### Finding the strain along [0001] under uniaxial stress at which CdSe (wurtzite) reaches a target band gap

Calculations with PBEsol in VASP are used to find the strain along [0001] under uniaxial stress that brings the band gap of CdSe (wurtzite) to 0.460 eV, within 0.005 eV. Calculations can be done at 0, +1, +2 and +3 % and at no other setting.

The first value, obtained at 0 %, is 0.531 eV. A value that is too high at the outermost setting leaves a single direction open. The search therefore continues with +2 % and obtains 0.462 eV. The result lies close enough to 0.460 eV, so the search stops after two runs.